# Target mean nearest-neighbour distance of Si2SnC3 (P3m1) and the corresponding biaxial strain in the (0001) plane

The question is at which biaxial strain in the (0001) plane the mean nearest-neighbour distance of Si2SnC3 (P3m1) comes to 1.817 Å, within 0.001 Å. It was answered by calculations with PET-OMAD-S using UPET 0.3.1. No settings other than -3, -2, -1 and 0 % can be used in the calculations.

At 0 %, the first calculation yielded 1.823 Å. The result up to this point was too high. This, together with the fact that stretching a crystal usually moves its atoms apart, led to −2 % being calculated next, and 1.812 Å was obtained. By a linear estimate, the target is reached at about −1.1 %. The run at the nearest setting, −1 %, yielded 1.817 Å. As this falls within the tolerance, no further settings were examined.